Finding the share of Hf replaced by Sc at which HfN (rock salt) reaches a chosen volume per atom

The aim here is to find the share of Hf replaced by Sc at which the volume per atom of HfN (rock salt) reaches 11.528 Å³, within 0.008 Å³. This is done with calculations using PBE in VASP 6.6.1. It should be kept in mind that runs are possible only at 0, 25, 50 and 75 %.

The value at 75 %, the first setting tried, is 11.492 Å³. Since the first result was too low and it came from the setting at the very end of the range, the search had to move in the only direction left. This led to 50 %, which gave 11.523 Å³. This is within the tolerance of the target, so the search ends here.